Setting the volume per atom of CuO (P4_2/mmc) through control of pressure

This section determines the pressure at which the volume per atom of CuO (P4_2/mmc) reaches 11.03 Å³, within 0.03 Å³. The answer is obtained from PBE calculations in GPAW 26.7.0. The available runs are restricted to the settings 0, 2, 4, 6 and 8 GPa.

Starting at 0 GPa, the calculation returns 11.33 Å³. It is known that pressure lowers the volume per atom. With the present value too high, the appropriate next setting is 4 GPa, and it gives 11.02 Å³.

The run at 4 GPa gives 11.02 Å³ and thus meets the target of 11.03 Å³, after two runs. From interpolation between the runs, exactly 11.03 Å³ corresponds to a setting of about 3.87 GPa.